The maximum zone-centre phonon frequency without LO shift of crystals that contain scandium: locating a match

We search among 10 crystals that contain scandium for one with a maximum zone-centre phonon frequency without LO shift of 401.08 cm⁻¹ within 20.00 cm⁻¹, computing one candidate after the other with PBEsol in VASP. From earlier calculations we already know the bulk modulus of every candidate. The table collects these values.

| candidate | structure | bulk modulus (GPa) |
|---|---|---|
| ScInN2 | P-4m2 | 141.02 |
| Sc3SnB | Pm-3m | 88.75 |
| ScPb2SbO6 | P4/mmm | 157.97 |
| ScAg2AsS4 | P2/m | 86.71 |
| ScGa2InO6 | P3m1 | 178.73 |
| MgScGaO4 | R3m | 167.63 |
| ScAl3N4 | Cm | 180.66 |
| Sc2AsO | R-3m | 123.26 |
| KScTe2 | R-3m | 33.04 |
| ScZrTaV | Pmm2 | 117.30 |

For crystals that contain scandium, earlier results link a higher bulk modulus mostly to a higher maximum zone-centre phonon frequency without LO shift. We pick candidates with this in mind.

A first calculation for ScPb2SbO6 yields 787.72 cm⁻¹. That is too high, so we take a crystal with a lower bulk modulus: ScAg2AsS4, with 86.71 GPa. It gives 296.08 cm⁻¹. A straight line through the last two results places the target at a bulk modulus of about 101.93 GPa. Among the remaining candidates, Sc3SnB comes nearest, with 88.75 GPa, and gives 488.87 cm⁻¹. After three runs, the search stops short of the target of 401.08 cm⁻¹. Together, the rule and the results place the bulk modulus between 86.71 GPa and 88.75 GPa, but no untried candidate lies in that interval. Sc3SnB comes closest, at 488.87 cm⁻¹.